Which of 12 crystals of space group I-4m2 has a volume per atom of 12.382 Å³, to within 0.600 Å³? The volume per atom is calculated for one candidate after another with PET-OMAD-S in UPET 0.3.1. The mean atomic mass is already known for each candidate and is listed below.

<table>
<tr><th>candidate</th><th>mean atomic mass (u)</th></tr>
<tr><td>La3Ge2N3O4</td><td>55.67</td></tr>
<tr><td>GaIn4Sb5</td><td>113.78</td></tr>
<tr><td>AlIn2AsP2</td><td>65.58</td></tr>
<tr><td>Zn2BeSe3</td><td>62.78</td></tr>
<tr><td>NbWMo2Si8</td><td>57.78</td></tr>
<tr><td>GaIn2As3</td><td>87.35</td></tr>
<tr><td>VWMo2Si8</td><td>54.28</td></tr>
<tr><td>AlIn4As5</td><td>86.09</td></tr>
<tr><td>TaWMo2Si8</td><td>65.11</td></tr>
<tr><td>YScP2O8</td><td>26.98</td></tr>
<tr><td>Mg5Se2S3</td><td>37.56</td></tr>
<tr><td>TiSnO4</td><td>38.43</td></tr>
</table>

Earlier results for crystals of space group I-4m2 show that those with a higher mean atomic mass mostly have a larger volume per atom. This guides the choice among the candidates. Starting with VWMo2Si8, the calculation gives 13.121 Å³. Since the result is too high, TiSnO4 is chosen next for its lower mean atomic mass of 38.43 u, and it gives 12.663 Å³. With this result the crystal that was looked for has been found.